### Finding the share of Ge replaced by Sn that gives Ge (diamond) a target mean nearest-neighbour distance

We want the mean nearest-neighbour distance of Ge (diamond) to come to 2.827 Å, give or take 0.020 Å, and we look for the share of Ge replaced by Sn that does this. Each run is a PBE calculation in VASP. Our choice is restricted to 0, 25, 50, 75 and 100 %, because these are the only settings at which a run can be done.

We begin with 100 %, which gives 2.880 Å. With the first run at one end of the range giving too high a value, the search can only continue toward the other end. The next step is 75 %, which yields 2.759 Å. The target of 2.827 Å falls between the results for 75 % and 100 %, but both miss it by more than the tolerance. Of the two, 100 % is closer, giving 2.880 Å. Interpolating linearly between them, we would reach 2.827 Å at about 89 %.